Which of 12 crystals of space group P4/mmm that contain oxygen has a longitudinal speed of sound of 5.68 km/s, within 0.07 km/s? The longitudinal speed of sound is calculated with MACE-MPA-0 in MACE, one candidate at a time. Earlier calculations give the mean nearest-neighbour distance of all candidates. They are collected in the following table.

| candidate | mean nearest-neighbour distance (Å) |
|---|---|
| Ba2Zr3SnO9 | 2.285 |
| La2AlFeO6 | 2.075 |
| Ba2NbFeO6 | 2.181 |
| Sr2ZrHfO6 | 2.248 |
| SrAl2PbO6 | 2.071 |
| Sr2GePbO6 | 2.126 |
| Ba3ZrPb2O9 | 2.324 |
| BaHf2PbO6 | 2.260 |
| SrHf2PbO6 | 2.240 |
| Ba2SrHf3O9 | 2.256 |
| SrZrAl2O6 | 1.996 |
| EuZrSO2 | 2.359 |

Earlier results for crystals of space group P4/mmm that contain oxygen show that those with a larger mean nearest-neighbour distance mostly have a lower longitudinal speed of sound. This trend, which holds for crystals of space group P4/mmm that contain oxygen, was used to guide the choice. First run, La2AlFeO6: longitudinal speed of sound 6.97 km/s. Since the result is too high, SrHf2PbO6 follows, its mean nearest-neighbour distance being larger at 2.240 Å. It gives 5.76 km/s. Linear estimate: mean nearest-neighbour distance about 2.251 Å. The closest remaining candidate is Sr2ZrHfO6, at 2.248 Å. Result: 6.77 km/s. The result for Sr2ZrHfO6 moved away from the target, against the rule of thumb. The mean nearest-neighbour distance is therefore not all that counts. The search is continued. To bring the value down, EuZrSO2 is calculated (mean nearest-neighbour distance 2.359 Å, larger): 5.06 km/s. A straight line through the last two results puts the target at a mean nearest-neighbour distance of about 2.319 Å. Of those left, Ba3ZrPb2O9 comes nearest (2.324 Å) and gives 5.17 km/s. Below target, hence a candidate with a smaller mean nearest-neighbour distance: BaHf2PbO6 (mean nearest-neighbour distance 2.260 Å) gives 5.64 km/s. With this result the search ends, since this crystal is the one being looked for.